The question here is which of 10 crystals that contain tantalum has a density of states near the Fermi level of 1.136 states/eV per atom, within 0.020 states/eV per atom. We calculate the density of states near the Fermi level for one candidate at a time, using r2SCAN in the unnamed plane-wave code.

The table below gives the mean nearest-neighbour distance for each candidate, taken from earlier calculations.

| candidate | structure | mean nearest-neighbour distance (Å) |
|---|---|---|
| TaRu2Sn | Heusler | 2.7477 |
| TaNb3C2N2 | I4/mmm | 2.2117 |
| TaB | Cmcm | 2.1416 |
| TaRuWMo | F-43m | 2.7301 |
| TaRu3Si2 | P4/mmm | 2.5375 |
| TaNb2C3 | Immm | 2.2284 |
| TaCuRhRu | P4mm | 2.6239 |
| ZrTaVSi6 | P2 | 2.5401 |
| Ta2WMoC4 | Pmm2 | 2.2190 |
| TiTaNbRu3 | P4mm | 2.6677 |

In crystals that contain tantalum, as earlier results show, the density of states near the Fermi level is mostly higher when the mean nearest-neighbour distance is larger. This served as our guide in the search.

For TiTaNbRu3, the first candidate, the calculated density of states near the Fermi level is 0.728 states/eV per atom.

Since the value is too low, the next choice is TaRu2Sn, with a larger mean nearest-neighbour distance of 2.7477 Å. Its result is 1.142 states/eV per atom.

This crystal therefore meets the requirement, which completes the search after two runs.